Which of 14 crystals of two elements has an elastic constant C11 of 107 GPa, within 9 GPa? The elastic constant C11 is calculated with PBEsol+D3(BJ) in GPAW 26.7.0, one candidate at a time.

We start from known values. The volume per atom of each candidate has been calculated before, and the table shows the results.

```
candidate             volume per atom (Å³)
ZnSe (zinc blende)                  21.692
AlAs (wurtzite)                     22.348
GaSb (zinc blende)                  27.599
MgO (rock salt)                      9.129
Al2Au (antifluorite)                17.594
LiH (rock salt)                      7.482
GaBi (zinc blende)                  30.524
ZnO (rock salt)                      9.506
Li2S (antifluorite)                 14.556
GaAs (wurtzite)                     22.368
BaHg (CsCl type)                    32.565
CaHg (CsCl type)                    24.493
ZnS (zinc blende)                   18.717
ZnO (zinc blende)                   11.577
```

We can be guided by a trend seen before in crystals of two elements: those with a larger volume per atom mostly have a lower elastic constant C11.

For the first candidate, CaHg, we obtain an elastic constant C11 of 71 GPa. The value falls short, which points to a crystal with a smaller volume per atom. For ZnSe (volume per atom 21.692 Å³) the calculation yields 94 GPa. The linear estimate from the last two results is a volume per atom of about 20.109 Å³. We take ZnS, whose volume per atom of 18.717 Å³ is nearest, and obtain 112 GPa. The result fits the target of 107 GPa, so this is the crystal we wanted. In all, the search took three runs.